At what biaxial strain in the (001) plane does the band gap of CsK3Cl4 (Pm-3m) reach 5.816 eV, within 0.002 eV? Calculations with HSE06 in PySCF answer this. PBE was used for the relaxation that preceded these calculations. Calculations can be done for -1.6, -0.8, 0, +0.8 and +1.6 % and for no other setting.

We start at +0.8 % and get 5.756 eV. The value is too low. One run cannot tell the direction. We try −0.8 % next and get 5.821 eV. Since the target falls between the values at −0.8 % and +0.8 %, 0 % comes next. This gives 5.815 eV. The target is 5.816 eV, and this result lies within the tolerance. We stop here. By interpolation, the exact target of 5.816 eV lies at about −0.133 %.

The runs, in the order they were carried out, are collected here.

| strain (%) | band gap (eV) |
|---|---|
| 0.8 | 5.756 |
| −0.8 | 5.821 |
| 0 | 5.815 |